At what biaxial strain in the (11-20) plane does the mean nearest-neighbour distance of TaAgN2 (R-3m) reach 2.0914 Å, to within 0.0020 Å? We answer this with calculations using r2SCAN in VASP. Runs are available at -0.5, 0, +0.5 and +1 % only, so the answer must be sought among these settings.

At 0 % the calculation gives 2.0975 Å.

It is known that stretching a crystal usually moves its atoms apart. With the present result too high, that points us towards -0.5 %, and the calculation there gives 2.0866 Å.

No available setting meets the tolerance. The target, 2.0914 Å, falls between the results at the neighbouring settings -0.5 % and 0 %, and the nearer of them is -0.5 %, giving 2.0866 Å. Interpolating linearly between the two, we would reach the target at roughly -0.28 %.